For CdGeN2 (P3m1), we look for the share of N replaced by C at which the lattice parameter c equals 5.8484 Å within a tolerance of 0.0060 Å. The answer is found by running PET-OMat-S calculations in UPET at several settings. Runs can be carried out at 0, 5.56, 12.5 and 25 % and at no other settings.

Starting at 25 %, the value obtained is 5.9681 Å. The search began at one end of the settings, where the result turned out too high. Only one direction was left open after that, and the following run, at 5.56 %, gave 5.8811 Å.

That step moved toward the target without reaching it. Going further in the same direction, the run at 0 % gives 5.8487 Å. With this the search was complete, since the result is within the tolerance.

The table below lists every run described above in the order in which it was carried out.

| share replaced (%) | c (Å) |
|---|---|
| 25 | 5.9681 |
| 5.56 | 5.8811 |
| 0 | 5.8487 |